## Finding the share of Sc replaced by Pb that gives ScS (rock salt) its wanted bulk modulus

Calculations with LDA in Quantum ESPRESSO 7.5 tell us at which share of Sc replaced by Pb the bulk modulus of ScS (rock salt) equals 72 GPa within 2 GPa. The available runs use 0, 25, 75 and 100 %, and nothing lies in between.

At 25 %, the first calculation yields 97 GPa.

We need a second point, because the value is too high and one run does not show the way. At 100 % we get 65 GPa.

From a straight line through the last two points, the target lies at about 84 %. The nearest setting, 75 %, gives 71 GPa.

With 71 GPa at 75 %, the result lies close enough to 72 GPa, and the search ends after three runs.